**Matching a prescribed mean nearest-neighbour distance within a set of crystals that contain niobium**

Which of 16 crystals that contain niobium has a mean nearest-neighbour distance of 2.069 Å, within 0.040 Å, is settled here by calculating the candidates one after another with PBE in CP2K.

The following table gives the known mean atomic mass of every candidate.

| candidate | mean atomic mass (u) |
|---|---|
| ScHf2Nb (Pmm2) | 124 |
| Nb3C2N (P6_322) | 53 |
| Li2TaNbO6 (I4mm) | 38 |
| Hf5Nb (Cm) | 164 |
| HfNbSi2 (Pmmm) | 82 |
| TaNbMoP3 (P-6) | 77 |
| NbSeF2 (P4/mmm) | 52 |
| Zr2NbGeO8 (P-4m2) | 40 |
| K2TaNbO6 (Pmm2) | 45 |
| TaNb3Bi4 (Pmm2) | 162 |
| Li2TaNbO6 (R3) | 38 |
| NbZnNi2 (P4/mmm) | 69 |
| NbVO4 (P-4m2) | 35 |
| TaNbTe5 (Pm) | 130 |
| Sc2TaNbO8 (Immm) | 41 |
| TiNbRu2 (P4/mmm) | 86 |

Among crystals that contain niobium, a higher mean atomic mass has mostly gone with a larger mean nearest-neighbour distance in earlier results, and the choice of candidates follows this. The first candidate is Zr2NbGeO8, with a mean nearest-neighbour distance of 2.020 Å. Since the value is too low, a crystal with a higher mean atomic mass is chosen next. This is K2TaNbO6, with 45 u, and it gives 2.094 Å. The tolerance is satisfied, which identifies this crystal as the one the search was looking for.